Here we search for the pressure that gives BiAs (zinc blende) a density of 6.11 g/cm³, within 0.07 g/cm³, using PBE in the unnamed code. Only the settings -2, -1, 0, 0.3, 0.7, 1.5, 3, 5, 7.5 and 10 GPa are available for runs.

Start with 0 GPa: the result is 6.26 g/cm³. The current value is too high. Since pressure raises the density, we choose -1 GPa, and the result is 6.08 g/cm³. This is within the tolerance, so the search stops here. An interpolation between the runs puts exactly 6.11 g/cm³ at about -0.833 GPa.